Crystals that contain niobium: picking a crystal with the desired volume per atom

Among 12 crystals that contain niobium, I looked for one with a volume per atom of 16.45 Å³ to within 0.30 Å³, running PET-OMat-S in UPET 0.3.1 on one candidate after the other.

Here is the mean atomic mass for all candidates, which was known beforehand.

```
candidate    structure  mean atomic mass (u)
NbAgN2            R-3m                 57.20
Nb3Al             Immm                 76.43
Zr2NbGe6          C222                 79.01
KEuHfNbO6        F-43m                 55.84
TaNbV2O8          Immm                 41.98
TaNb3P3N            Pm                 70.82
Nb3Co2NiSi3       P3m1                 59.95
Ta2NbP3          P-62c                 91.29
Zr2NbNiSi4          Pm                 55.80
ScNbSn2         Pmn2_1                 93.82
Hf2NbMoN4         P3m1                 75.23
NbSiAs          P4/nmm                 65.30
```

For crystals that contain niobium, earlier results link a higher mean atomic mass to a larger volume per atom in most cases. This is used to pick the next candidate.

1. Starting with Nb3Al, the calculated volume per atom is 17.86 Å³.
2. That is too high, so the next pick has a lower mean atomic mass: NbSiAs, with 65.30 u. It gives 16.43 Å³.

That matches the target within the tolerance, so the search stops with this crystal.